A target ionisation energy among films that contain magnesium

We searched 12 films that contain magnesium for one with an ionisation energy of 5.502 eV, within 0.090 eV, computing the ionisation energy of each candidate in turn with PBEsol in Quantum ESPRESSO. All structures were relaxed with PBE before these calculations. The band gap of every candidate is available from earlier calculations and is collected here.

| candidate | crystal structure | film | band gap (eV) |
|---|---|---|---|
| Mg5Se2S3(11-20) | R3m | 8.2 Å | 2.939 |
| MgHgTeSe(11-20) | R3m | 13.5 Å | 0.945 |
| MgF2(100) | rutile | 11.7 Å | 6.312 |
| MgO(110) | zinc blende | 8.2 Å | 2.743 |
| MgZnO2(10-10) | R-3m | 5.3 Å | 1.051 |
| Mg2PCl(11-20) | P3m1 | 7.9 Å | 1.472 |
| MgGeO3(100) | C2/m | 11.6 Å | 1.713 |
| MgSiAs2(010) | Pna2_1 | 12.6 Å | 1.318 |
| MgHf2O5(010) | Cmcm | 10.4 Å | 3.513 |
| MgSiN2(110) | I-42d | 9.8 Å | 2.572 |
| MgSiO3(0001) | R-3 | 9.1 Å | 4.078 |
| Mg2ZnCdO4(110) | P4mm | 11.1 Å | 0.868 |

In earlier results for films that contain magnesium, the ionisation energy was mostly higher where the band gap was larger. The search uses this as a guide.

A first calculation for Mg2ZnCdO4(110) yields an ionisation energy of 4.783 eV.

Since the result is too low, we chose Mg2PCl(11-20), whose band gap is larger at 1.472 eV, and obtained 5.026 eV.

A straight line through the last two results puts the target at a band gap of about 2.655 eV. Of the remaining candidates, MgSiN2(110) (2.572 eV) comes nearest, and it gives 5.364 eV.

Joining the last two results by a straight line suggests a band gap of roughly 3.021 eV. The closest remaining candidate is Mg5Se2S3(11-20), at 2.939 eV, which yields 6.318 eV.

The last two results, taken on a straight line, call for a band gap near 2.625 eV, and the best match remaining, MgO(110) with 2.743 eV, gives 5.492 eV.

That is close enough to the target, 5.502 eV, and the search ends with this crystal after five runs.